We are looking for a crystal with an elastic constant C11 of 383 GPa, give or take 7 GPa, among 14 crystals of three elements. Each candidate is calculated in turn with PET-OMat-S, using UPET 0.3.1.

The table below gives the volume per atom of every candidate, taken from earlier calculations.

```
candidate	volume per atom (Å³)
Cu4AgS4 (P-3m1)	17.18
Ni2IrSi6 (P-3m1)	14.12
MnCoB2 (I-4m2)	8.03
VMoSi (half-Heusler)	16.96
Ni3SeS (R32)	14.25
NbV2W (Heusler)	15.25
MnFeP (P4/nmm)	11.46
Mn4FeNi5 (P4/mmm)	12.09
Co3Ni3Cu2 (P-4m2)	11.07
ZnAl2O4 (spinel)	9.77
TiMnP2 (P-3m1)	14.51
MoGe2C3 (P6_3mc)	12.51
In2SN (R-3m)	17.48
Al10CuMo (R-3)	15.69
```

Earlier results for crystals of three elements show that those with a larger volume per atom mostly have a lower elastic constant C11, which guides the choice here.

A first run on Co3Ni3Cu2 returns an elastic constant C11 of 242 GPa. The value falls short, so we pick MnCoB2, with a smaller volume per atom of 8.03 Å³. Result: 386 GPa. That is the one. Two runs in all.